Using VASP with LAK, we go through 10 crystals that contain tungsten, one at a time, to find a degree of spin polarisation near the Fermi level of 16.1 % within 3.0 %. The crystal structures were relaxed beforehand with PBE. The table below gives the known mean atomic mass of each candidate.

| candidate | structure | mean atomic mass (u) |
|---|---|---|
| TiW3CN3 | P3m1 | 81.7 |
| VWO4 | I-4m2 | 49.8 |
| VWO4 | Cmmm | 49.8 |
| MnFeW2 | P4/mmm | 119.6 |
| TaCo6W | P4/mmm | 89.8 |
| MnWO4 | Cmmm | 50.5 |
| FeNiPtW | P4mm | 123.4 |
| HfV2WSi4 | Pm | 72.1 |
| CrWN2 | Imm2 | 66.0 |
| CoAgW2 | Pmmm | 133.6 |

For crystals that contain tungsten, earlier results suggest a simple guide: a higher mean atomic mass usually comes with a lower degree of spin polarisation near the Fermi level.

1. The first candidate is MnFeW2, with a degree of spin polarisation near the Fermi level of 52.7 %.
2. That is too high, so the next candidate should have a higher mean atomic mass: CoAgW2, with 133.6 u. It gives 17.9 %.

With this result within the tolerance, we have found our crystal after two runs in total.